The search covers 13 crystals that contain zinc, looking for one with a maximum zone-centre phonon frequency without LO shift of 277 cm⁻¹, within 20 cm⁻¹. Each candidate is calculated separately with MACE-MPA-0 in MACE 0.3.16. The following table lists the mean nearest-neighbour distance of the candidates, known from earlier calculations.

```
candidate           mean nearest-neighbour distance (Å)
ZnPb2Se2S (I-4m2)                                  2.70
Zn3AlInPt3 (Amm2)                                  2.61
MgZn4S5 (I-4)                                      2.37
Zn6CuO7 (Imm2)                                     1.99
TiZn2SiO6 (R3)                                     1.87
Mg4ZnO5 (I4/m)                                     2.12
Zn6TeSe5 (R32)                                     2.63
HfZn3SnO7 (I4mm)                                   2.00
Zn3AsP (Pmm2)                                      2.50
Ti2MnZnO6 (R3)                                     1.93
TiZnCo6C2 (P4/mmm)                                 2.02
CaZn2AsP (P3m1)                                    2.59
ZnCd2N2 (I4/mmm)                                   2.08
```

A pattern from earlier results for crystals that contain zinc helps here: those whose mean nearest-neighbour distance is larger mostly have a maximum zone-centre phonon frequency without LO shift that is lower.

Calculated first, Zn6TeSe5 yields a maximum zone-centre phonon frequency without LO shift of 174 cm⁻¹.

The value is below the target, so the next choice is CaZn2AsP, with a smaller mean nearest-neighbour distance of 2.59 Å, and it gives 250 cm⁻¹.

The result lies below the target. We move to a crystal with a smaller mean nearest-neighbour distance, Zn3AsP (2.50 Å), and get 265 cm⁻¹.

This is the crystal the search was looking for, found after three runs.